Question: which of 13 crystals of space group R-3m has a formation energy of -0.417 eV/atom, within 0.070 eV/atom? Method: PBEsol in Quantum ESPRESSO, one candidate per run.

The table below gives the known mean atomic mass of every candidate.

```
candidate	mean atomic mass (u)
Al4NiIrRu2	70.1
Y2In5N7	60.7
Sc4InN5	36.5
Al8BC5	20.5
AuIrS2	113.3
Ti5CN4	30.7
Ti2MoB6	28.5
Hg5Se2S3	125.7
AlAg4	91.7
Y2Sc2AlN5	36.5
Zr2HC	48.9
CoCu4Pt	84.7
Zr4CN3	52.4
```

Among crystals of space group R-3m, those with a higher mean atomic mass mostly have a higher formation energy. The search uses this as a guide. AlAg4 is calculated first. It gives -0.039 eV/atom. The result is above the target. The next candidate should have a lower mean atomic mass. CoCu4Pt, at 84.7 u, gives 0.559 eV/atom. CoCu4Pt did not behave as the rule of thumb expects. Its result went further from the target. So the mean atomic mass alone does not decide. To bring the result down, we choose Sc4InN5, whose mean atomic mass of 36.5 u is lower. Its result is -1.636 eV/atom. Linear estimate from the last two results: mean atomic mass of about 63.3 u. Nearest remaining candidate: Y2In5N7, at 60.7 u. Result: -0.448 eV/atom. That is close enough to -0.417 eV/atom. This crystal is the one looked for.